## Selecting from crystals that contain oxygen by minimum direct gap

The search covers 12 crystals that contain oxygen and looks for a minimum direct gap of 2.6 eV ± 0.2 eV. Each candidate gets its own AM05 calculation in Quantum ESPRESSO. Structure relaxation precedes these calculations and uses PBEsol. The table gives the known mean atomic mass of each candidate.

\begin{tabular}{lrr}
\hline
candidate & structure & mean atomic mass (u) \\
\hline
RbBe2BO3F2 & R32 & 22.26 \\
TiO2 & Fd-3m & 26.62 \\
Zn2SiO4 & I-42d & 31.83 \\
Zn3AlInO6 & R3m & 39.45 \\
AlInO3 & P6\_3/mmc & 37.96 \\
BaSr2Ti3O9 & P4/mmm & 40.01 \\
Si2GeO6 & C2 & 24.98 \\
ScInO3 & C2/m & 41.55 \\
GaInCdO4 & R3m & 51.56 \\
MgCO3 & R-3c & 16.86 \\
K2TaNbO6 & R3m & 44.80 \\
Al2O3 & R-3c & 20.39 \\
\hline
\end{tabular}

Among crystals that contain oxygen, earlier results show that a higher mean atomic mass mostly goes with a smaller minimum direct gap. This guides the choice.

1. We start with BaSr2Ti3O9. Its minimum direct gap comes out as 2.1 eV.
2. The value is too low. Next comes AlInO3, with a lower mean atomic mass of 37.96 u, and it gives 2.6 eV.

This is the crystal sought. The search takes two runs in all.